# Screening crystals of three elements for a chosen maximum atomic spin moment

The task is to find, among 16 crystals of three elements, a crystal with a maximum atomic spin moment of 2.99 μB, give or take 0.20 μB. We compute the candidates one by one with PBE+U in VASP.

Earlier calculations provide the following values of volume per atom for the candidates.

```
candidate   structure  volume per atom (Å³)
AlCo3F12        Im-3m                  13.6
LiGd4Sn15        R-3m                  26.5
Gd2Pd3Si5        Ibam                  17.3
Fe6HgO8         Fm-3m                  14.8
Ta2NiO6      P4_2/mnm                  11.7
Fe2MoO4          Imma                  11.9
VBi2O5         Cmc2_1                  16.0
Eu3Pd20Si6      Fm-3m                  16.6
V4Cu2O11         C2/m                  11.6
Cr3Co3O8         R-3m                  10.5
RbV4O9           Ama2                  17.1
EuAgHg           Pnma                  27.1
EuZrSe3          Pnma                  26.1
NaCr8O13          R-3                  11.2
Ca4Fe9O17          C2                  12.2
EuGdBr5          C2/c                  30.1
```

In crystals of three elements, a larger maximum atomic spin moment mostly goes with a larger volume per atom, according to earlier results. This guides the search. First candidate: Eu3Pd20Si6, with 6.70 μB. This is too high, so we pick a crystal with a smaller volume per atom: Cr3Co3O8, at 10.5 Å³. It gives 2.92 μB. This is the crystal we wanted. We stop here.